### Finding the biaxial strain in the (100) plane that gives AlGaO3 (Cm) the band gap we want

We want to find the biaxial strain in the (100) plane at which AlGaO3 (Cm) has a band gap of 3.252 eV, give or take 0.010 eV. To get there, we run PBE in SIESTA 5.4.2. The geometries come from an earlier relaxation with PBEsol. The runs are limited to -2.4, -1.6, -0.8 and 0 %, with nothing in between.

Starting at 0 %, we get 3.227 eV.

Too low on the first try, and that was at the end of the range, so there is nothing further in that direction. We go to −0.8 %, which comes out at 3.292 eV. We end up between −0.8 % and 0 %, two adjacent settings whose results straddle 3.252 eV. Neither is close enough. If we pick the nearer, that's 0 % at 3.227 eV, and a straight line between the two results crosses the target at around −0.31 %.